At which biaxial strain in the (001) plane does the mean nearest-neighbour distance of BP (zinc blende) reach 1.988 Å, within 0.003 Å? To answer this I ran calculations with PBEsol in ABINIT. Please keep in mind that the runs are restricted to -3, -1.5, 0, +1.5 and +3 %.

At 0 %, the first calculation gave 1.958 Å.

With the result too low, I relied on the fact that stretching a crystal usually moves its atoms apart. That points towards +3 %, which gave 1.988 Å. As this is within the tolerance, no further runs were needed. The search took two runs in total.